# Matching a set density for ZnCd2PbSe4 (P3m1) by varying the pressure

To find the pressure giving ZnCd2PbSe4 (P3m1) a density of 5.768 g/cm³ (tolerance 0.040 g/cm³), a series of PBE calculations was carried out in Quantum ESPRESSO 7.5. Calculations are available only at 0, 1.5, 3, 4.5 and 6 GPa.

The search begins at 0 GPa, which gives 5.553 g/cm³. At this stage the result is too low. It is known that pressure raises the density, so the search moved to 3 GPa, which gave 5.934 g/cm³. The last two runs, joined by a straight line, reach the target at approximately 1.7 GPa. The next run is therefore at 1.5 GPa, which gives 5.759 g/cm³. This meets the target within the tolerance, so the search is complete after three runs.